**Tuning the in-plane stress of Ta2O5 (Pmm2) by biaxial strain in the (001) plane**

Calculations with LDA in VASP are used to find at which biaxial strain in the (001) plane the in-plane stress of Ta2O5 (Pmm2) equals −3.2 GPa, within 0.7 GPa. Calculations are available only at -1.6, -0.8, +0.8 and +1.6 %.

Starting at −1.6 %, the result is −6.5 GPa.

The value found up to this point is too low. More stretching needs more tensile stress, so the search moves to −0.8 %, where the result is −3.3 GPa.

Since the value is now within the tolerance, no further runs are needed. The search took two runs in all.